The question was which of 11 films that contain tellurium would give an electron affinity of 3.517 eV, with a tolerance of 0.030 eV. Candidates were calculated one after the other with PBEsol in Quantum ESPRESSO 7.5.

The table below gives the band gap for each candidate, taken from calculations made earlier.

```
candidate          crystal structure   film  band gap (eV)
RbAuTe(001)                     Pmma  7.2 Å          1.172
Zn2HgTe2Se(11-20)               P3m1  4.3 Å          1.888
HfGeTe4(110)                  Cmc2_1  3.8 Å          1.186
PdPtTe4(001)                  P2_1/c  6.6 Å          0.236
ZnCdHgTe3(100)                  Imm2  4.5 Å          1.560
Cd4HgTe5(11-20)                  R3m  4.6 Å          1.802
Pb2TeS(11-20)                   R-3m  8.7 Å          1.049
Cd3Hg2Te5(100)                 I-4m2  9.2 Å          0.926
Hg3Te2Se(11-20)                 P3m1  4.5 Å          1.207
Sn4PbTe4Se(100)               I4/mmm  8.8 Å          0.246
In2TeC(11-20)                    R3m  3.9 Å          1.112
```

We used a trend seen in earlier results for films that contain tellurium: a larger band gap mostly went with a smaller electron affinity. We started with Sn4PbTe4Se(100), which gave 4.137 eV. The result was above the target, and we moved to a larger band gap with Cd3Hg2Te5(100) (0.926 eV), which gave 4.173 eV. Against expectation from the rule of thumb, the value for Cd3Hg2Te5(100) moved away from the target, so other factors besides band gap played a part. The search was continued. Since the value was too high, the next candidate had a larger band gap. This was ZnCdHgTe3(100), with a band gap of 1.560 eV, and it gave 3.583 eV. A linear estimate from the last two results placed the target near a band gap of 1.631 eV. The closest remaining candidate was Cd4HgTe5(11-20) (1.802 eV), which gave 3.498 eV. This was the crystal in question, found after four runs.